This section follows a search for the biaxial strain in the (11-20) plane that brings the volume per atom of AuSn (NiAs type) to 24.382 Å³, with a tolerance of 0.020 Å³, based on PBE runs in Quantum ESPRESSO. Runs are available at 0, +1, +2 and +3 % and at no other settings, which means the setting in question can only be one of these.

A first calculation at 0 % yields 23.924 Å³. It is known that stretching a crystal usually gives it more volume. With the current value too low, this pointed the search toward +2 %, and the run there gave 24.209 Å³. From a straight line through the last two runs, the target should be reached at about +3.2 %. The next run is therefore made at +3 %, the nearest setting available, and gives 24.369 Å³. This lies within the tolerance, so the search ends here after three runs.